Finding the pressure at which In4SbAsP2 (P-4m2) reaches a given change in volume per atom

We want to find the pressure that brings the change in volume per atom of In4SbAsP2 (P-4m2) to -10.6 %, with a tolerance of 0.4 %, using PBEsol calculations in VASP. Only the settings 2, 4, 6 and 8 GPa are open to calculation, so the search proceeds over this list alone.

A first calculation at 6 GPa yields -8.4 %. That lies too high, but with only one result we cannot yet tell which way to move. A second run at 4 GPa gives -6.1 %. Drawing a straight line through the last two results, we expect the target near 7.9 GPa. We therefore run at 8 GPa, the closest setting available, and obtain -10.5 %. The result lies within the tolerance, and the search for -10.6 % is complete after three runs.